**ZnSnB4 (Pmmm): finding the right pressure for a target density**

So for ZnSnB4 (Pmmm), we're looking for the pressure where the density comes out at 6.3 g/cm³, within 0.1 g/cm³. The runs are r2SCAN, done in VASP 6.6.1. We can't pick any setting we like. We can run at 0, 4, 8 and 16 GPa, and only there.

First run: 0 GPa. Result: 5.9 g/cm³. Right now we are too low. Here is the physics: pressure raises the density. That points to 8 GPa. The result is 6.3 g/cm³. That is within the tolerance. We stop here.